# Ionisation energy across films with (001) faces: progress toward a match

The question for this part of the work was which of 11 films with (001) faces reaches an ionisation energy of 7.371 eV, within 0.200 eV. We answered it with HSE06@PBE calculations in GPAW, one candidate after another. All calculations start from structures that had previously been relaxed with PBEsol.

Previous calculations provide the band gap for all candidates, which are summarised in the table that follows.

```
candidate        crystal structure                     film  band gap (eV)
ZrGeO4(001)                 I4_1/a                    7.9 Å           5.70
Cs2AgAuCl4(001)                  –  11 Å, Au at the surface           2.76
MoPbO4(001)                 I4_1/a                   12.0 Å           3.84
SiGe(001)                     C2/m         13.4 Å, H-capped           1.61
CdSnO3(001)                   C2/m                    7.0 Å           2.61
NaSb(001)                   P2_1/c                    5.5 Å           1.69
BaSe(001)                rock salt                   13.1 Å           2.72
Na2Li3F5(001)                    –  10 Å, Na at the surface           7.51
Zr3Sn2O10(001)                   –   8 Å, Sn at the surface           3.26
HfO2(001)                   rutile                    6.4 Å           5.84
TeO2(001)                 P4_32_12                    7.4 Å           4.49
```

The selection was guided by the trend seen earlier for films with (001) faces, in which a larger band gap mostly comes with a higher ionisation energy. A first calculation, for HfO2(001), yielded an ionisation energy of 7.708 eV. The result was too high. We therefore chose a candidate with a smaller band gap, ZrGeO4(001) with 5.70 eV, and obtained 8.835 eV. The calculation for ZrGeO4(001) did not follow the rule of thumb and led away from the target, so the band gap cannot be the whole story. We pressed on with the remaining candidates. With the value above the target, we moved to MoPbO4(001), whose band gap of 3.84 eV is smaller, and found 7.754 eV. Following a straight line through the previous two results, we looked for a band gap near 3.18 eV. The best match left was Zr3Sn2O10(001), with 3.26 eV, and it gave 7.407 eV. With this result the sought crystal had been found, and no further candidates were examined.